The task is to find which of 9 crystals that contain tantalum has a formation energy of -0.94 eV/atom, within 0.08 eV/atom. The formation energy is calculated for one candidate at a time, with r2SCAN in VASP. For each candidate, the mean nearest-neighbour distance is known from previous calculations. The table collects these values.

| candidate | mean nearest-neighbour distance (Å) |
|---|---|
| Ta3NbN4 (P3m1) | 1.97 |
| Hf2TaNbWC5 (Cm) | 2.23 |
| TaVCO (P-6m2) | 2.06 |
| TaNbAg2O6 (R-3) | 2.08 |
| Ta2Cl (C2/m) | 2.62 |
| TaNbBiAs (Cm) | 2.67 |
| TaNbCN (P-6) | 2.11 |
| TaReW (Amm2) | 2.74 |
| NaTaSO2 (P4/mmm) | 2.23 |

Earlier results for crystals that contain tantalum show a trend. Those with a larger mean nearest-neighbour distance mostly have a higher formation energy. This guides the choice. The rule applies only to crystals that contain tantalum. The search starts with Ta2Cl. The result is -0.12 eV/atom. That is too high. The next candidate has a smaller mean nearest-neighbour distance. It is Hf2TaNbWC5, with a mean nearest-neighbour distance of 2.23 Å. It gives -0.75 eV/atom. The last two results suggest, on a straight line, a mean nearest-neighbour distance of about 2.11 Å. The nearest candidate still open is TaNbCN (2.11 Å). Its result is -0.84 eV/atom. The last two results define a straight line. It reaches the target at a mean nearest-neighbour distance of roughly 1.98 Å. Ta3NbN4, at 1.97 Å, is the nearest remaining crystal. It yields -0.94 eV/atom. This is the crystal sought. The search is complete.